Pressure as a control parameter for the mean nearest-neighbour distance of TaWTe3S (P3m1)

For TaWTe3S (P3m1), we look for the pressure that gives a mean nearest-neighbour distance of 2.6622 Å, accepting a deviation of 0.0010 Å. The runs are done with VASP 6.6.1 at the rev-vdW-DF2 level. No settings other than 0, 2, 4 and 6 GPa can be used for a run.

We start at 0 GPa and obtain 2.6720 Å. Known from physics: pressure usually brings the atoms closer together. With the current value too high, the search moves to 4 GPa and obtains 2.6549 Å. A straight line through the two latest points gives about 2.3 GPa. We run the nearest available setting, 2 GPa, and get 2.6625 Å. With this, the target of 2.6622 Å is met within the tolerance, and the search stops.